## Crystals of space group P4/mmm selected by maximum zone-centre phonon frequency without LO shift

Calculations with PBE in VASP, carried out for one candidate at a time, are used to find which of 15 crystals of space group P4/mmm has a maximum zone-centre phonon frequency without LO shift of 116.3 cm⁻¹ within 20.0 cm⁻¹. The table below lists the mean nearest-neighbour distance of each candidate, taken from earlier calculations.

<table>
<tr><th>candidate</th><th>mean nearest-neighbour distance (Å)</th></tr>
<tr><td>TaRuC2</td><td>2.1988</td></tr>
<tr><td>Cu2PbPN</td><td>2.2593</td></tr>
<tr><td>Al3RhIr2</td><td>2.6021</td></tr>
<tr><td>Ba2SbI</td><td>3.5079</td></tr>
<tr><td>RbKH2</td><td>2.9426</td></tr>
<tr><td>Co2RhRu</td><td>2.5761</td></tr>
<tr><td>TiAl5CoW</td><td>2.6552</td></tr>
<tr><td>Ga2Ru</td><td>2.5623</td></tr>
<tr><td>Al2PtIr</td><td>2.6388</td></tr>
<tr><td>CaTiSeO2</td><td>2.2583</td></tr>
<tr><td>TaWGe2</td><td>2.6015</td></tr>
<tr><td>VAl</td><td>2.6623</td></tr>
<tr><td>TaCo2Ru</td><td>2.6353</td></tr>
<tr><td>CsNaTa2O6</td><td>2.1759</td></tr>
<tr><td>In3Ag</td><td>3.1148</td></tr>
</table>

In earlier work on crystals of space group P4/mmm, crystals with a larger mean nearest-neighbour distance were mostly found to have a lower maximum zone-centre phonon frequency without LO shift. The search uses this tendency to select candidates.

1. The initial calculation, for TaWGe2, yields 256.9 cm⁻¹.
2. A result above the target calls for a crystal with a larger mean nearest-neighbour distance. The next candidate, RbKH2 (2.9426 Å), gives 622.5 cm⁻¹.
3. Against the expected trend, RbKH2 gives a result further from the target. The mean nearest-neighbour distance is evidently not the only factor, and the search goes on. As the result exceeds the target, the next candidate has a larger mean nearest-neighbour distance. This is Ba2SbI, at 3.5079 Å, which gives 108.1 cm⁻¹.

The result matches the target of 116.3 cm⁻¹ within the tolerance, so this is the crystal that was looked for.